The aim here is to find the biaxial strain in the (0001) plane at which AlGa2Sb2P (P3m1) attains a volume per atom of 26.800 Å³, to within 0.050 Å³. The answer comes from calculations with PET-MAD-S 1.6, run in UPET. Calculations are available only at the following settings: 0, +0.75, +1.5 and +2.25 %.

An initial run is made at 0 %, and it gives 26.151 Å³.

It is well established that stretching a crystal usually gives it more volume. As the current result was too low, the setting +0.75 % was the sensible next choice, and it returned 26.459 Å³.

A straight line through the last two runs reaches the target at about +1.58 %. The nearest available setting is +1.5 %, which gives 26.765 Å³.

With this result inside the tolerance, the search is complete after three runs.

The runs described above are gathered here in a single table, arranged in the order of their execution.

\begin{tabular}{lr}
\hline
strain (\%) & volume per atom (Å³) \\
\hline
0 & 26.151 \\
0.75 & 26.459 \\
1.5 & 26.765 \\
\hline
\end{tabular}